**Search over biaxial strain in the (10-10) plane for a target strain normal to the plane of LiTaO3 (R3c)**

At which biaxial strain in the (10-10) plane does the strain normal to the plane of LiTaO3 (R3c) reach -0.47 %, within 0.09 %? Calculations with PBEsol in the unnamed plane-wave code answer this. The available settings are limited to -1.6, -0.8, +0.8 and +1.6 %.

At -1.6 %, the first calculation gives 1.01 %.
So far the value is too high. It is known that a crystal that is stretched in a plane usually gets thinner across it. This points to -0.8 % as the next setting. The result is 0.48 %.
A linear estimate from the last two runs puts the target at about +0.63 %. The closest setting on offer is +0.8 %. It gives -0.45 %.
This is within the tolerance. The search ends.

The runs, in the order in which they were made, are as follows.

\begin{tabular}{lr}
\hline
strain (\%) & normal strain (\%) \\
\hline
-1.6 & 1.01 \\
-0.8 & 0.48 \\
0.8 & -0.45 \\
\hline
\end{tabular}